The pressure is sought at which Ga2InBN4 (Cm) has a lattice parameter a of 11.4156 Å, within 0.0200 Å, using calculations with PBE+D3(BJ) in VASP 6.6.1. No settings other than 0, 5, 10 and 20 GPa were accessible to the calculations.

Starting at 0 GPa, the result is 11.4967 Å. The result is too high, and because pressure usually shortens the lattice parameters, the search moves to 10 GPa, where the value is 11.3283 Å. A linear estimate from the last two runs puts the target near 4.8 GPa. The closest setting available is 5 GPa, which gives 11.4079 Å. This lies within the tolerance, and the search ends after three runs.